**The effective electron mass across crystals that contain caesium and how to hit a target**

We search 12 crystals that contain caesium for an effective electron mass of 1.4 mₑ, within 0.1 mₑ, calculating one candidate after another with optB88-vdW as implemented in CP2K.

For reference, the following table lists the band gap of each candidate, taken from earlier calculations.

| candidate | band gap (eV) |
|---|---|
| Cs2NaAlCl6 (Fm-3m) | 3.953 |
| CsPbCl3 (cubic perovskite) | 2.141 |
| CsSnI2Cl (P4/mmm) | 0.599 |
| CsLaS2 (R-3m) | 2.372 |
| Cs2SnBr2Cl4 (I4/mmm) | 1.480 |
| CsLuCdSe3 (Cmcm) | 2.006 |
| CsCdCl3 (cubic perovskite) | 1.680 |
| Cs3LiF4 (Pm-3m) | 4.196 |
| CsKHCl (P4mm) | 2.888 |
| Cs2LiYCl6 (Fm-3m) | 4.881 |
| Cs2SnBr5Cl (I4mm) | 0.919 |
| Cs2NaYCl6 (Fm-3m) | 5.094 |

The choice is guided by earlier results for crystals that contain caesium: those whose band gap is larger mostly have an effective electron mass that is larger.

The first candidate is Cs2NaAlCl6, with an effective electron mass of 0.4 mₑ.

Since the result is below the target, the next candidate should have a larger band gap. We pick Cs2NaYCl6 (5.094 eV), which gives 2.1 mₑ.

A linear estimate through the two most recent results gives a band gap of about 4.624 eV. Of the candidates still available, Cs2LiYCl6 lies nearest at 4.881 eV, and its result is 1.4 mₑ.

That settles it: this is the crystal the search set out to find.